### Selecting from crystals that contain palladium a crystal of given net spin moment per atom

Among 12 crystals that contain palladium, we seek one whose net spin moment per atom is 0.79 μB within 0.03 μB, calculating candidates one by one with WC in SIESTA. Structural relaxation had been carried out in advance with PBE.

Earlier calculations give the density of states near the Fermi level of each candidate, as listed in the table below.

```
candidate   structure  DOS within 0.2 eV of the Fermi level (states/eV per atom)
MnPd             R-3m                                                        0.7
Ni2Pd            Immm                                                        1.7
CoPd             R-3m                                                        1.2
Ni3Pd           P-6m2                                                        2.1
CoNiPdPt         Cmmm                                                        1.2
FePd3      Cu3Au type                                                        0.8
NiPd5           P-3m1                                                        1.7
FeCoNiPd         Pmmm                                                        0.8
Co3Pd           P-6m2                                                        1.0
FeNiPdPt         Pmmm                                                        0.8
CoNi3Pd2         Amm2                                                        1.4
MnAlNiPd         P4mm                                                        0.5
```

Among crystals that contain palladium, a higher density of states near the Fermi level has generally gone together with a smaller net spin moment per atom in earlier results. The search makes use of this. We begin with MnPd, which gives 2.13 μB. As the result exceeds the target, the next candidate should have a higher density of states near the Fermi level. Ni3Pd, with 2.1 states/eV per atom, yields 0.61 μB. The next candidate, Ni2Pd, has a lower density of states near the Fermi level, namely 1.7 states/eV per atom, since the last result was too low. Its value is 0.59 μB. With Ni2Pd, the value has moved in the wrong direction, so factors other than the density of states near the Fermi level must play a part. The search goes on. The next candidate, CoNi3Pd2, has a lower density of states near the Fermi level, namely 1.4 states/eV per atom, since the last result was too low. Its value is 0.77 μB. This is the crystal that was sought, and the search ends after four runs.